We want the isotropic strain that brings the volume per atom of ZnO (wurtzite) to 11.2 Å³. A deviation of up to 0.1 Å³ is accepted. The runs use PBE, in the unnamed plane-wave code. Runs are only possible at -5.03, -4.77, -2.94, -0.75, 0 and +0.15 %.

To begin, we take 0 %. This yields 12.3 Å³. The current value is too high. It is known that a stretched lattice has more volume per atom. This points towards -0.75 %, which gives 12.1 Å³. From the last two runs, a linear estimate gives roughly -4.12 %. The closest setting we can use is -4.77 %. There the value is 10.7 Å³. A straight line through the last two runs reaches the target at about -3.33 %. The nearest setting available is -2.94 %. It gives 11.3 Å³. The result falls within the tolerance. No further runs are needed.